The task is to find the strain along [001] under uniaxial stress at which the Fermi velocity of HfTiCN (P4/mmm) reaches 6.604 ×10⁵ m/s, within 0.010 ×10⁵ m/s. PBEsol calculations in VASP 6.6.1 provide the answer. The setup permits calculations at -1.6, -0.8, 0, +0.8 and +1.6 % and at no other settings.

The search begins at +0.8 %, which gives 6.498 ×10⁵ m/s.
The value falls short of the target. A single run gives no direction, so we try +1.6 % next and get 6.437 ×10⁵ m/s.
From the last two runs, a linear estimate gives about -0.59 %. The closest setting is -0.8 %, and it gives 6.604 ×10⁵ m/s.
This is close enough to 6.604 ×10⁵ m/s to meet the tolerance, so no further runs follow.

The table below gives the full sequence of runs, in the order in which we made them.

\begin{tabular}{lr}
\hline
strain (\%) & mean Fermi velocity (×10⁵ m/s) \\
\hline
0.8 & 6.498 \\
1.6 & 6.437 \\
-0.8 & 6.604 \\
\hline
\end{tabular}